Crystals that contain chlorine screened by density

Task: among 13 crystals that contain chlorine, find one whose density is 2.336 g/cm³, within 0.070 g/cm³. The density comes from rev-vdW-DF2 calculations in CP2K, done one at a time.

The mean atomic mass of every candidate is known beforehand:

```
candidate      structure  mean atomic mass (u)
Li2HCl              R-3m                 12.58
CsCu2Cl3            Cmcm                 61.06
SrCaBr3Cl            R3m                 67.14
Na6BrCl5            Cmmm                 32.92
ScInPCl             P4mm                 56.55
K2PbClF6           Fm-3m                 43.48
Cs2BaSnBr2Cl4     I4/mmm                 82.35
CsSrBrCl2           P4mm                 74.27
CsLi2Cl3            Cmcm                 42.19
Cs2Ca2BrCl5         Cmmm                 60.31
Rb2Ca2BrCl5         Cmmm                 50.82
K2Ca2BrCl5          Cmmm                 41.55
CsAgCl2           P4/nmm                 77.92
```

Among crystals that contain chlorine, a higher mean atomic mass mostly goes with a higher density, according to earlier results. The search uses this as a guide. First comes Li2HCl, with a density of 1.588 g/cm³. The result is below the target. A crystal with a higher mean atomic mass is next, Na6BrCl5 at 32.92 u, and it gives 2.357 g/cm³. The target of 2.336 g/cm³ is met by Na6BrCl5, at 2.357 g/cm³. That took two runs.